# The volume per atom of SrSnO3 (cubic perovskite) as a function of pressure

The aim was to find the pressure at which the volume per atom of SrSnO3 (cubic perovskite) came to 12.6 Å³, within 0.1 Å³. The runs used WC in SIESTA. Only a fixed set of settings was available for the simulations: 0, 4, 8 and 16 GPa.

The search began at 0 GPa, which gave 13.6 Å³. The value so far was too high. Since pressure lowers the volume per atom, the next run used 4 GPa, which gave 13.3 Å³. The last two runs, joined by a straight line, pointed to roughly 13.3 GPa. At 16 GPa, the closest setting on offer, the result was 12.5 Å³. This matched 12.6 Å³ closely enough, and the search was complete.